The biaxial strain in the (10-10) plane is sought at which Bi2Se (P-3m1) has a volume per atom of 32.870 Å³, to within 0.050 Å³. The volume per atom is calculated with PBE using GPAW 26.7.0. Calculations are available only at the following settings: 0, +1, +2 and +3 %.

The first run, at 0 %, gives 31.810 Å³. It is known that stretching a crystal usually gives it more volume. As the value was too low, the search moved to +2 %, and the result was 32.462 Å³. From a straight line through the two latest runs, the target lies at about +3.3 %. The nearest setting available is +3 %. It gives 32.857 Å³. The deviation from the target is within the tolerance. The search therefore ends.